We sought, among 14 films that contain gallium, a crystal with a surface energy of 1.284 J/m² to within 0.040 J/m². Candidates were calculated one after another with MACE-MPA-0+D3(BJ) using MACE. The mean nearest-neighbour distance of each candidate, known from earlier calculations, is listed in the following table.

| candidate | crystal structure | film | mean nearest-neighbour distance (Å) |
|---|---|---|---|
| NbGaO4(100) | C2/m | 6.0 Å | 1.91 |
| Ga2PN(100) | Pmn2_1 | 3.5 Å | 1.96 |
| Al3GaIn2N6(10-10) | P31m | 9.9 Å | 1.91 |
| Al4GaAs5(100) | I-4 | 13.5 Å | 2.46 |
| Ga2O3(0001) | R-3c | 6.7 Å | 1.87 |
| AlGa4P5(100) | I-4m2 | 7.8 Å | 2.33 |
| Al2GaSb3(11-20) | P3m1 | 4.4 Å | 2.64 |
| GaAlP2(100) | Pmn2_1 | 5.8 Å | 2.32 |
| LuGaO3(11-20) | R3c | 5.4 Å | 1.96 |
| Ga5As2P3(100) | I-4m2 | 7.9 Å | 2.36 |
| Ga2GeS(110) | I-42d | 7.9 Å | 2.39 |
| GaSb(10-10) | wurtzite | 11.4 Å | 2.63 |
| Al2Ga2GeO8(001) | C2/m | 7.6 Å | 1.82 |
| Ga2InN3(010) | Cm | 10.0 Å | 1.95 |

Earlier results for films that contain gallium show that those with a larger mean nearest-neighbour distance mostly have a lower surface energy. This trend was used to guide the choice among the candidates.

We began with Ga2PN(100), for which the surface energy is 0.682 J/m². As the result falls short of the target, we turned to a crystal with a smaller mean nearest-neighbour distance, namely Ga2O3(0001) (1.87 Å), which yields 1.268 J/m². This agrees with the target of 1.284 J/m² within the tolerance, so this crystal is the one sought, identified after two runs.